Which biaxial strain in the (110) plane gives NbAlPb2O6 (P4/mmm) a band gap of 1.01 eV, within 0.01 eV? Calculations with LDA in SIESTA will tell us. These calculations start from structures relaxed earlier with another method, namely PBEsol. Our options for the calculation are 0, +1.2, +2.4 and +3.6 %. Any answer has to be one of these.

Our first run is at 0 %, and it returns 0.74 eV. Look at where we started: an end of the range, and the value was already too low. Only one direction is left, so we go to +1.2 %, which gives 0.84 eV.

Drawing a straight line through these two points, the target falls at roughly +3.2 %. We go to +3.6 %, the closest setting we can use, and get 1.01 eV. That is within the tolerance, so we stop.